Minimum direct gap of RbKCa2F6 (Fm-3m) as a function of strain along [001] under uniaxial stress

This section determines the strain along [001] under uniaxial stress at which the minimum direct gap of RbKCa2F6 (Fm-3m) reaches 7.216 eV, within 0.008 eV, using r2SCAN calculations in VASP 6.6.1. Runs can be carried out at 0, +1, +2 and +3 %, and at no other setting.

A first calculation at 0 % yields 7.230 eV. The value from the first run, made at the end of the available range, is too high. The search accordingly moves to the settings that remain on one side, beginning with +1 %, which gives 7.191 eV. The search ends without a setting that satisfies the tolerance. The results for 0 % and +1 %, adjacent among the available settings, bracket the target of 7.216 eV without falling within the tolerance of it. The closest result is 7.230 eV, obtained with 0 %. A straight line between the two results meets the target near +0.4 %.